### Reaching a wanted mean nearest-neighbour distance in Al3GaSb2As2 (Cmm2) by adjusting the biaxial strain in the (001) plane

Our aim is to find the biaxial strain in the (001) plane at which Al3GaSb2As2 (Cmm2) has a mean nearest-neighbour distance of 2.5512 Å, within 0.0020 Å. To this end we carry out a series of PBEsol calculations in GPAW 26.7.0. Here the choice is limited: a run can be performed at 0, +1.2, +2.4 and +3.6 %, and at no other setting.

The first run, at +3.6 %, gives 2.5615 Å. To correct a value that is too high, we use the fact that stretching a crystal usually moves its atoms apart. It points to +2.4 % as the next setting, for which we find 2.5505 Å. The result therefore lies close enough to the target of 2.5512 Å, and we stop after two runs.